**Which biaxial strain in the (001) plane gives the wanted mean nearest-neighbour distance for BaSrTi2O6 (P4/mmm)**

I look for the biaxial strain in the (001) plane that gives BaSrTi2O6 (P4/mmm) a mean nearest-neighbour distance of 2.1566 Å, within 0.0020 Å. Method: CHGNet 0.3.0+D3(BJ), run in the chgnet package. Runs are possible at -1.5, 0, +1.5 and +3 % only.

Starting point 0 %. Result: 2.1432 Å.

The value so far is too low. Since stretching a crystal usually moves its atoms apart, I moved to +3 %, which gave 2.1557 Å.

That is within the tolerance, so I stop here.